Adjusting biaxial strain in the (001) plane to bring PbTe (rock salt) to a target in-plane stress

Question: at which biaxial strain in the (001) plane does the in-plane stress of PbTe (rock salt) reach 0.9 GPa, within 0.1 GPa? I answer it with PET-OMat-S calculations in UPET. The settings available to me are -1, -0.5, +0.5 and +1 %, and no others.

At −1 % the first run gives −1.0 GPa. The last result is too low, and more stretching needs more tensile stress. I therefore chose +0.5 % as the next setting. Result: 0.5 GPa.

From a straight line through the last two runs the target should lie at about +0.90 %. At +1 %, the closest I can use, I get 0.9 GPa. +1 % meets the target: 0.9 GPa, after three runs.